# Biaxial strain in the (0001) plane as a control on the density of states near the Fermi level of Ni (hcp)

We sought the biaxial strain in the (0001) plane at which the density of states near the Fermi level of Ni (hcp) reached 1.796 states/eV per atom to within 0.030 states/eV per atom, using rSCAN calculations in Quantum ESPRESSO. All structures had first been relaxed with PBEsol. Runs were possible only at -1.5, 0, +1.5 and +3 %.

At 0 %, the first result was 1.864 states/eV per atom. As the value was too high and the direction unclear, we made a second run at +3 %. The result was 1.972 states/eV per atom. From a straight line through the last two points, the target lay at about -1.9 %. The run at -1.5 %, the nearest setting, gave 1.712 states/eV per atom. No available setting reached the target of 1.796 states/eV per atom within the tolerance. It lay between the results for the neighbouring settings -1.5 % and 0 %, of which 0 % was closer at 1.864 states/eV per atom. Drawing a straight line between the two gave about -0.7 %.